**A set band gap sought among films with (100) faces**

Aim of this series: pick out, from 10 films with (100) faces, a crystal with a band gap of 1.6 eV within 0.1 eV, calculating one candidate at a time with PBE in VASP. Values of mean nearest-neighbour distance from earlier calculations, one per candidate:

\begin{tabular}{lrrr}
\hline
candidate & crystal structure & film & mean nearest-neighbour distance (Å) \\
\hline
NiCuAuPt3(100) & – & 9 Å, Ni at the surface & 2.559 \\
Mg3ZnO4(100) & I4/mmm & 10.7 Å & 2.116 \\
CuBiTeO(100) & P4/nmm & 8.1 Å & 2.354 \\
NbW2Si6(100) & C2/m & 8.0 Å & 2.562 \\
MgSiO3(100) & C2/m & 18.9 Å & 1.717 \\
Na2Au3(100) & – & 7 Å, Au at the surface & 2.831 \\
BaPd2As2(100) & I4/mmm & 4.5 Å & 2.622 \\
AlGaInN3(100) & – & 10 Å, Ga at the surface & 1.947 \\
CaHfTeO2(100) & I4mm & 3.8 Å & 2.216 \\
TiNb(100) & Cmmm & 8.2 Å & 2.740 \\
\hline
\end{tabular}

For films with (100) faces, earlier results showed mean nearest-neighbour distance and band gap moving in opposite directions: where the mean nearest-neighbour distance was larger, the band gap was mostly smaller. The candidates were chosen accordingly. Run 1 was on NbW2Si6(100). The band gap came to 0.0 eV. Since the value was too low, the next candidate needed a smaller mean nearest-neighbour distance. Mg3ZnO4(100), at 2.116 Å, was run and gave 2.3 eV. A straight line through the last two results put the target at a mean nearest-neighbour distance of about 2.252 Å. Of those left, CaHfTeO2(100) came nearest (2.216 Å) and gave 1.6 eV. Its result lay within the tolerance, so this was the crystal looked for. The search ended after three runs.